### Finding the biaxial strain in the (001) plane that gives ZnO2 (Pa-3) the wanted maximum zone-centre phonon frequency without LO shift

Let's find which biaxial strain in the (001) plane brings the maximum zone-centre phonon frequency without LO shift of ZnO2 (Pa-3) to 910 cm⁻¹, within 1 cm⁻¹. The calculations use r2SCAN in the unnamed code. The set of possible runs is limited to -4.5, -3, -1.5 and 0 %.

The first run, at -3 %, gives 901 cm⁻¹. We're below the target, and from one run we can't see which way to go. The next run, at -4.5 %, gives 910 cm⁻¹. Since this is within the tolerance of the target value, there is no need for another run.